This section describes how I searched for the biaxial strain in the (0001) plane at which the strain normal to the plane of Sn2TeS3 (P3m1) equals −1.0 % within 0.2 %, with calculations at the PBE+D3(BJ) level in VASP. Only -2.4, -1.2, +1.2 and +2.4 % can be used as settings.

I started at −2.4 %, which gives 2.2 %. The value so far is too high. Since a crystal that is stretched in a plane usually gets thinner across it, I moved to −1.2 %, which gave 1.1 %.

A straight line through the last two runs reaches the target at about +1.1 %. The nearest available setting is +1.2 %, which gives −1.0 %. This falls within the tolerance, which ends the search after three runs.